My question here is simple: what biaxial strain in the (0001) plane brings the density of Si9GeC2 (P3m1) to 2.736 g/cm³, give or take 0.005 g/cm³? To find out, I ran PET-MAD-S 1.6 calculations in UPET. Only the following settings could be computed: 0, +0.75, +1.5 and +2.25 %.

My first run, at 0 %, gives 2.830 g/cm³.
So far the value was too high. It is well established that stretching a crystal usually lowers its density, so the next setting to try was +0.75 %, and it gave 2.797 g/cm³.
Drawing a straight line through the last two results, I expect the target near +2.14 %. I ran the closest available setting, +2.25 %, and got 2.733 g/cm³.
This is within the tolerance, so the search is over.

Here is the full record of those runs, in the order they were made.

```
strain (%)  density (g/cm³)
0                     2.830
0.75                  2.797
2.25                  2.733
```